Finding the strain along [100] under uniaxial stress that gives MgAg2GeSe4 (I-4) the wanted volume per atom

Our goal here: a volume per atom of 25.874 Å³ for MgAg2GeSe4 (I-4), within 0.005 Å³, by choosing the right strain along [100] under uniaxial stress. All runs are done with r2SCAN in the unnamed plane-wave code. You can pick from -0.8, 0, +0.8 and +1.6 %, and no other settings are possible for the runs.

Starting at +1.6 %, we obtain 25.902 Å³.

We know that stretching a crystal usually gives it more volume. With the current value too high, that points towards 0 %, and the run there gives 25.836 Å³.

Fitting a straight line to the last two points gives about +0.92 %. The closest setting we can use is +0.8 %, with a result of 25.872 Å³.

This value is close enough to the target, and we stop after three runs.